The target is a lattice parameter a of 4.7314 Å for RuSi (P2_13), within 0.0020 Å. The setting to vary is share of Ru replaced by Fe. Each run uses PBE in the unnamed plane-wave code. The settings at which a calculation may be performed are restricted to 0, 3.12, 6.25 and 12.5 %.

A first calculation at 0 % gives 4.7360 Å.

The first value was too high. It came from a setting at the end of the range. Every other setting lies on the same side. We try 6.25 % and get 4.7205 Å.

The last two runs give a straight line. That line hits the target at roughly 1.9 %. So the next run is at 3.12 %. It yields 4.7278 Å.

No setting meets the target of 4.7314 Å. The target lies between the results for 0 % and 3.12 %. These two settings are neighbours. Neither result is within the tolerance. The closest is 3.12 %, at 4.7278 Å. A straight line between the two results reaches 4.7314 Å at about 1.8 %.